Target band gap in crystals that contain fluorine: a candidate search

The question is which of 14 crystals that contain fluorine has a band gap of 4.84 eV, within 0.20 eV. The band gap is calculated for one candidate at a time with PBEsol in Quantum ESPRESSO.

For each candidate, formation energy is already known from earlier calculations and is listed here:

| candidate | formation energy (eV/atom) |
|---|---|
| Rb2CaZnF6 (P4/mmm) | -3.0026 |
| Cs3HF2 (Immm) | -1.8655 |
| LiAg2F6 (P321) | -1.4561 |
| LiVF3 (P6_3/mmc) | -2.5138 |
| CsNa2ScF6 (I4/m) | -3.1152 |
| Cu5Br4F (I4/mmm) | -0.2570 |
| Ca4OF6 (P4_2/nmc) | -3.7806 |
| Sr2ClF3 (R3m) | -3.5715 |
| Zn3CdF8 (C2/m) | -2.2500 |
| Cs2MnF6 (Fm-3m) | -2.7495 |
| Ag2PtF6 (P-3m1) | -1.1561 |
| SnF2 (P2_12_12_1) | -2.2764 |
| LiMgF3 (cubic perovskite) | -3.1342 |
| LiMg5O3F5 (R3m) | -3.0377 |

For crystals that contain fluorine, earlier results show that a higher formation energy mostly goes with a smaller band gap. This was used to guide the choice.

A first calculation for Zn3CdF8 yields 3.04 eV. This is too low, so a crystal with a lower formation energy is taken next: LiMgF3, with a formation energy of -3.1342 eV/atom. It gives 5.93 eV. Taking the last two results as a straight line, the target corresponds to a formation energy of roughly -2.8007 eV/atom. Cs2MnF6 (-2.7495 eV/atom) is the nearest remaining candidate, and 2.51 eV is obtained for it. A straight line through the last two results puts the target at a formation energy of about -3.0116 eV/atom. Of the remaining candidates, Rb2CaZnF6 comes nearest (-3.0026 eV/atom), and it gives 4.73 eV. With the target of 4.84 eV matched within tolerance, the search ends at this crystal after four runs.